# Tuning the density of ScInN2 (P-3m1) by strain along [0001] under uniaxial stress

Calculations with PBE in VASP 6.6.1 were used to determine at which strain along [0001] under uniaxial stress the density of ScInN2 (P-3m1) came to 6.259 g/cm³, within 0.009 g/cm³. Runs could be performed only at -2.4, -1.2, 0, +1.2 and +2.4 %.

A first run was made at +1.2 % and gave 6.302 g/cm³.

The result up to this point had been too high. As stretching a crystal usually lowers its density, +2.4 % lay on the side that should correct this, and it gave 6.253 g/cm³.

This met the target within the tolerance, which concluded the search.

An interpolation between the runs placed exactly 6.259 g/cm³ at about +2.25 %.